The task is to identify which of 12 crystals that contain molybdenum has a band gap of 2.21 eV, within 0.02 eV. The band gap is calculated for one candidate at a time with PBE0@PBE in GPAW. The crystal structures used here had previously been relaxed with PBE+D3(BJ). The mean atomic masses of the candidates are known beforehand and are tabulated below.

```
candidate         mean atomic mass (u)
WMo3S8 (Pmm2)                    60.68
WMoS4 (Pmma)                     68.01
MoSeS (P6_3mc)                   68.99
Mo2SeS3 (P3m1)                   61.18
Mo2TeSeS2 (P3m1)                 77.10
WMoS4 (Cm)                       68.01
WMoO4 (Cm)                       57.30
Mo4Se7S (Cm)                     80.72
WMoSeS3 (Cm)                     75.82
WMoSe4 (P-6m2)                   99.28
WMoTe2S2 (P3m1)                  99.85
WMo3Se3S5 (Pm)                   72.41
```

Among crystals that contain molybdenum, a higher mean atomic mass has in earlier results mostly gone with a smaller band gap. The choice of candidates is guided accordingly.

1. For MoSeS, the first candidate, the calculated band gap is 1.79 eV.
2. With the result too low, a candidate with a lower mean atomic mass is selected, namely WMo3S8 at 60.68 u. It yields 1.92 eV.
3. Since the result falls short of the target, the next candidate should have a lower mean atomic mass. This is WMoO4 (57.30 u), which gives 2.22 eV.

This is the crystal in question, and no further candidates are examined.